For BP (zinc blende), the share of B replaced by Al is sought at which the maximum zone-centre vibration frequency comes to 668 cm⁻¹, within 20 cm⁻¹. Each run is a calculation with PET-OMAD-S in UPET. The set of settings at which calculations were possible is limited to 0, 33.3, 66.7 and 100 %.

Calculated at 0 %, the value is 794 cm⁻¹. A value that is too high at an extreme setting leaves only one direction open. Accordingly, 66.7 % was examined next, and it gave 674 cm⁻¹. The result is therefore within the tolerance, and the search concludes.